# Finding the biaxial strain in the (10-10) plane that gives AlGa2SbAs2 (P3m1) the volume per atom I want

The question is at which biaxial strain in the (10-10) plane the volume per atom of AlGa2SbAs2 (P3m1) reaches 25.186 Å³, within 0.050 Å³, and PET-MAD-S 1.6 calculations in UPET are used to find it. The calculations can only be done at 0, +1, +2 and +3 %, not at values in between.

The first run, at 0 %, gives 24.831 Å³. Because stretching a crystal usually gives it more volume, a result that is too low points toward +2 %. Running that setting gives 25.529 Å³. From a straight line through the last two runs, the target should be met at around +1.0 %. The closest setting is +1 %, and it gives 25.179 Å³. The result is within the tolerance, which ends the search after three runs.